# Target effective electron mass among crystals of three elements

The aim is to find, among 11 crystals of three elements, one with an effective electron mass of 1.27 mₑ (tolerance 0.04 mₑ). Candidates are calculated one by one using LDA in GPAW. All structures were relaxed with r2SCAN+rVV10 in an earlier step, and were not relaxed again for these calculations. Previous calculations supply the band gap of each candidate, shown in the table that follows.

```
candidate          band gap (eV)
Ge5Sn3Se8 (Cm)              0.67
GeSn3Se4 (Cmc2_1)           0.65
Si3SnO6 (R3)                1.37
W2Te3S (Cm)                 0.83
Sn4Se3S (Pm)                0.59
Ge3SnO6 (R3)                2.76
CdH2O2 (P-3m1)              1.54
GeSnS4 (P-3m1)              0.54
Pb2TeSe (Pmn2_1)            0.39
CdGeO2 (P4mm)               0.41
Ge4Se3S (Cc)                0.86
```

Earlier results for crystals of three elements show that those with a larger band gap mostly have a larger effective electron mass, and this guided the choice of candidates. The search begins with W2Te3S, whose effective electron mass comes out at 0.62 mₑ. To bring the value up, a candidate with a larger band gap is needed. Si3SnO6, whose band gap is 1.37 eV, gives 1.28 mₑ. That matches 1.27 mₑ closely enough, so the search stops after two runs.